Among 10 crystals that contain gallium, we searched for one with a band gap of 2.147 eV, within 0.100 eV, calculating the band gap with AM05 in VASP for one candidate at a time. Structural relaxation had been performed beforehand with PBE. For all candidates, the mean atomic mass was available beforehand and is listed below.

```
candidate      structure  mean atomic mass (u)
GaIn3N4               Cm                 58.78
Li2AlGaO4         C222_1                 21.82
Al2Ga2InSbAs4         Cm                 72.97
Ga2SbAs              R3m                 84.03
AlGa5N6             P31m                 38.30
AlGa3O6               R3                 33.21
La2Ga5In5Ni        I-4m2                 96.86
HfGa8             I4/mmm                 81.81
Li2GaInO4         C222_1                 32.80
GaIn2As3              Cm                 87.35
```

Among crystals that contain gallium, a higher mean atomic mass had mostly gone with a smaller band gap in earlier results, and this was used to select the next candidate.

First, 0.000 eV was obtained for HfGa8. Since the value fell short of the target, the next candidate was chosen with a lower mean atomic mass. The calculation for AlGa5N6 (38.30 u) yielded 2.122 eV. The search among crystals ended here, as this candidate matched the target within the tolerance.